Finding, among crystals of three elements, a crystal that meets a required maximum zone-centre phonon frequency without LO shift

This section follows a search among 8 crystals of three elements for a maximum zone-centre phonon frequency without LO shift of 359.2 cm⁻¹, within 30.0 cm⁻¹, in which the candidates are calculated one at a time with PBEsol in VASP. Each candidate's mean atomic mass is known beforehand, as the following table shows.

```
candidate          mean atomic mass (u)
ZnHgSe2 (P6_3mc)                  106.0
Ti3AlN4 (P3m1)                     28.3
Si3SnC4 (Cm)                       31.4
AlGaCo2 (P4/mmm)                   53.6
SiGeO4 (P-42_1m)                   27.5
BaLiSb (P-6m2)                     88.7
NaCaAs (P4/nmm)                    46.0
MgP2O6 (P4_2/mnm)                  20.2
```

Earlier results for crystals of three elements show that those with a higher mean atomic mass mostly have a lower maximum zone-centre phonon frequency without LO shift. This guides the choice among the candidates. The first candidate is Si3SnC4, whose maximum zone-centre phonon frequency without LO shift comes out as 827.5 cm⁻¹. Being too high, this points towards a higher mean atomic mass. The candidate BaLiSb, with a mean atomic mass of 88.7 u, gives 353.9 cm⁻¹. That agrees with 359.2 cm⁻¹ within the tolerance, so this crystal is the one we were looking for.